Problem: find a crystal among 10 crystals that contain silver with a Debye temperature of 397.7 K, within 5.0 K. Method: calculate the Debye temperature with PET-OMat-S+D3(BJ) in UPET 0.3.1, candidate by candidate.

We begin from earlier calculations, which give the following volume per atom for the candidates.

```
candidate             volume per atom (Å³)
In2AgAsTe2 (I-4m2)                  31.735
NaIn2AgSe4 (I-4)                    28.923
LiAgB2S4 (I-4)                      15.056
Ag2BiPS4 (C2/m)                     19.190
Al2CuAgTe4 (I-42m)                  28.373
K3Cr2AgO8 (P-3m1)                   15.987
In4CuAgAs2Te4 (C222)                30.512
LiGa2AgS4 (I-42m)                   20.184
Ag2BiSbS4 (C2/m)                    21.009
AlGaCuAgTe4 (I-4)                   28.489
```

The choice is guided by earlier results for crystals that contain silver, in which a larger volume per atom mostly comes with a lower Debye temperature.

For the first candidate, Al2CuAgTe4, the calculation gives 194.1 K.

The value falls short of the target, which points to a crystal with a smaller volume per atom. LiAgB2S4 has 15.056 Å³, and its calculation gives 396.5 K.

Its value matches the target of 397.7 K within the tolerance, and the search stops after two runs.